At which pressure does the maximum zone-centre phonon frequency without LO shift of MgZn2O3 (P-3m1) reach 551.78 cm⁻¹, within 2.00 cm⁻¹? Calculations with PBE in the unnamed plane-wave code answer this. No setting other than 0, 3, 6, 9 and 12 GPa can be run.

The first run, at 12 GPa, gives 585.45 cm⁻¹.

With the first run at an extreme setting and its value too high, the search can only continue to one side. 9 GPa gives 575.02 cm⁻¹.

From a straight line through the last two runs, the estimate is 2.3 GPa. The run at 3 GPa, nearest to it, gives 552.61 cm⁻¹.

That is within tolerance, so no further run is needed. The search took three runs.

All runs, in the order made:

```
pressure (GPa)  max. phonon at Γ, no LO shift (cm⁻¹)
12                                            585.45
9                                             575.02
3                                             552.61
```